Target maximum gap near the Fermi level: candidates among point defects in crystals that contain magnesium

The task is to find a maximum gap near the Fermi level of 1.037 eV, within 0.060 eV, among 9 point defects in crystals that contain magnesium. Candidates are calculated one at a time using PBEsol in the unnamed plane-wave code. For each candidate, the change in volume per atom is known from earlier calculations and is shown below.

```
candidate	crystal structure	defect	change in volume (%)
MgCd2Se3	Cmc2_1	In-doped, cell of 24 atoms	2.172
MgCdSi2As4	I-4	Te-doped, cell of 40 atoms	1.952
MgMnCr4Se8	F-43m	Co-doped, cell of 28 atoms	-1.574
MgHgS2	Cm	Cd-doped, cell of 32 atoms	0.630
MgZnO2	C2/m	Sb-doped, cell of 24 atoms	7.810
Mg2ZnO3	P-3m1	Bi-doped, cell of 48 atoms	4.926
Mg2SiO4	Cmc2_1	Sb-doped, cell of 42 atoms	5.264
NaMgBO3	C2/c	Pb-doped, cell of 36 atoms	6.060
MgO	rock salt	Pb-doped, cell of 54 atoms	3.978
```

Candidates are chosen using a trend seen in earlier results for point defects in crystals that contain magnesium. Those with a larger change in volume per atom mostly show a larger maximum gap near the Fermi level.

First, Cd-doped MgHgS2: the result is 0.955 eV. Since the value is below the target, we turn to Te-doped MgCdSi2As4, with a larger change in volume per atom of 1.952 %. It returns 0.995 eV. With this, the crystal that was looked for is found.